Selecting from crystals that contain sulfur by target longitudinal speed of sound

Among 13 crystals that contain sulfur, the task is to find a crystal whose longitudinal speed of sound is 3.1 km/s to within 0.1 km/s. The longitudinal speed of sound is calculated with PBEsol, in the unnamed code, candidate by candidate. Listed below is the mean atomic mass of each candidate, known beforehand.

| candidate | structure | mean atomic mass (u) |
|---|---|---|
| Cd3SeS2 | P-3m1 | 80.1 |
| CdSn5S6 | C2/m | 74.9 |
| CoNiS2 | R-3m | 45.4 |
| Hg2SeS | P3m1 | 128.1 |
| Mg2ZnHgTe3S | Cm | 91.2 |
| MgAg2GeSe2S2 | Fmm2 | 66.8 |
| Lu3Sb2S | P-3m1 | 133.4 |
| Cu3AgGe4P4S4 | R3m | 52.6 |
| Sr2Cu2SeSF2 | P4mm | 56.4 |
| ZnCd3Te2SeS | Cm | 96.1 |
| SnS | rock salt | 75.4 |
| Al2CuAuS4 | I-4 | 55.3 |
| NaLi2TaSe3S | Cm | 60.8 |

Among crystals that contain sulfur, a higher mean atomic mass has mostly gone with a lower longitudinal speed of sound in earlier results. The choice follows this.

Starting with Sr2Cu2SeSF2, the calculated longitudinal speed of sound is 4.6 km/s.

That is too high. The next candidate has a higher mean atomic mass: ZnCd3Te2SeS (96.1 u), which gives 3.6 km/s.

As the value is above the target, Hg2SeS is chosen next for its higher mean atomic mass of 128.1 u. It yields 3.1 km/s.

The search ends with this crystal, which meets the target after three runs.